The minimum direct gap of 11 crystals of three elements is computed candidate by candidate at the r2SCANh level in VASP 6.6.1 until a value of 4.1 eV within 0.1 eV is obtained. All calculations were carried out on structures previously relaxed with PBE+D3(BJ). For every candidate, the mean atomic mass is already available and is listed below.

```
candidate        mean atomic mass (u)
VAsO5 (P-1)                      29.4
SnSeS (P3m1)                     76.6
Sn2CO2 (I-4m2)                   56.3
CdHgBr4 (P-4m2)                 105.4
Ge2CO2 (I-4m2)                   37.9
GaInTe2 (P-6m2)                 109.9
Al2SeS (R3m)                     41.2
Ga2SeS (R3m)                     62.6
In2TeSe (R3m)                   109.1
Si2CO2 (I-4m2)                   20.0
Al2TeSe (R3m)                    65.1
```

In previous results for crystals of three elements, the mean atomic mass and the minimum direct gap tend to move in opposite directions, so a higher mean atomic mass is taken to indicate a smaller minimum direct gap when candidates are selected. For Ga2SeS, chosen as the starting candidate, the minimum direct gap is found to be 2.0 eV. A lower mean atomic mass is sought next because the value is too low, and VAsO5, with a mean atomic mass of 29.4 u, gives 2.5 eV. The value falls short of the target, so a candidate with a lower mean atomic mass is chosen. For Si2CO2 (20.0 u), 4.1 eV is obtained. The target of 4.1 eV is thus met by this crystal, and no further candidates were examined.